We have 13 crystals of space group P6/mmm and want one whose mean nearest-neighbour distance is 2.9657 Å, give or take 0.0500 Å. The mean nearest-neighbour distance is calculated with PBE in the unnamed plane-wave code, one candidate at a time. The table gives the known mean atomic mass of each candidate.

| candidate | mean atomic mass (u) |
|---|---|
| MgMn6Sn6 | 82.01 |
| Ru6MoSi6 | 66.99 |
| LiCdC12 | 18.82 |
| CoSi2 | 38.37 |
| NbB2 | 38.18 |
| Ti | 47.87 |
| WO3 | 57.96 |
| LiHgSi12 | 38.90 |
| LaHg2 | 180.03 |
| LiHgC12 | 25.12 |
| LiZnC12 | 15.46 |
| CaCu5 | 59.63 |
| ZrB2 | 37.61 |

Earlier results for crystals of space group P6/mmm show that those with a higher mean atomic mass mostly have a larger mean nearest-neighbour distance. We use this to guide the choice. Our first calculation, for CoSi2, gives 2.4354 Å. The value is too low, so we went for MgMn6Sn6, which has a higher mean atomic mass of 82.01 u. It gives 2.7538 Å. Since we fell short, the next candidate is LaHg2, whose mean atomic mass is higher at 180.03 u. It comes out at 3.1070 Å. The search ends here without a match. Going by the results so far and the rule that guided the search, the crystal we want should have a mean atomic mass between 82.01 u and 180.03 u, but none of the untried candidates falls in that range. The closest result came from LaHg2, at 3.1070 Å.